### Selecting one of the crystals of space group P3m1 by its elastic constant C33

In this section, 11 crystals of space group P3m1 were searched for one with an elastic constant C33 of 149 GPa to within 8 GPa. The runs were made one after another with GFN1-xTB in tblite 0.8.0.

The mean nearest-neighbour distance of each candidate was known from earlier calculations and is listed in the following table.

| candidate | mean nearest-neighbour distance (Å) |
|---|---|
| ZrSi3C4 | 1.9633 |
| Ga5InAs3P3 | 2.4461 |
| Al2Ga4SbAs5 | 2.4758 |
| Ge4SnC3 | 1.9797 |
| Si5GeSn2 | 2.4822 |
| B3P2N | 1.7900 |
| Ga3InAsN3 | 2.1109 |
| SiGe4Sn | 2.4886 |
| GaInP2 | 2.4554 |
| ZrW3Se5S3 | 2.5013 |
| Al3As2P | 2.3939 |

For crystals of space group P3m1, earlier work had found that the elastic constant C33 tended to be lower when the mean nearest-neighbour distance was larger. This served as a guide in choosing candidates.

1. The search began with Al2Ga4SbAs5, which gave 122 GPa.
2. The value lay below the target. The next candidate therefore had a smaller mean nearest-neighbour distance: Ga5InAs3P3, with 2.4461 Å, which gave 114 GPa.
3. The calculation for Ga5InAs3P3 went against the rule of thumb and led away from the target. Evidently more than the mean nearest-neighbour distance mattered. The search went on. As the value was below the target, Al3As2P was calculated next, having a smaller mean nearest-neighbour distance, 2.3939 Å. It gave 126 GPa.
4. As the value was below the target, Ga3InAsN3 was calculated next, having a smaller mean nearest-neighbour distance, 2.1109 Å. It gave 148 GPa.

This result met the target of 149 GPa within the tolerance, so the crystal sought had been identified after four runs.